Selecting one of the crystals of space group P-43m by its formation energy

Among 9 crystals of space group P-43m, we look for a formation energy of 0.201 eV/atom. A deviation of up to 0.040 eV/atom is accepted. Candidates are calculated one by one with optB88-vdW, using CP2K 2026.2. Each candidate's mean nearest-neighbour distance has been calculated before. The values are listed below.

| candidate | mean nearest-neighbour distance (Å) |
|---|---|
| Zn4TeS3 | 2.42 |
| SiGe4Sn3 | 2.57 |
| Si7C | 2.14 |
| Si4GeC3 | 2.01 |
| SiSn3C4 | 2.04 |
| Si7Sn | 2.41 |
| Na2Cd3Te4 | 2.96 |
| Si7Ge | 2.38 |
| Na2Cd3Se4 | 2.76 |

Earlier results for crystals of space group P-43m give a useful rule. A larger mean nearest-neighbour distance mostly comes with a lower formation energy. So the mean nearest-neighbour distance guides the choice.

First candidate: Na2Cd3Se4. Result: -0.735 eV/atom. Below the target. Next candidate: Si7C, with a smaller mean nearest-neighbour distance of 2.14 Å. Result: 0.173 eV/atom. So this is the crystal we were looking for.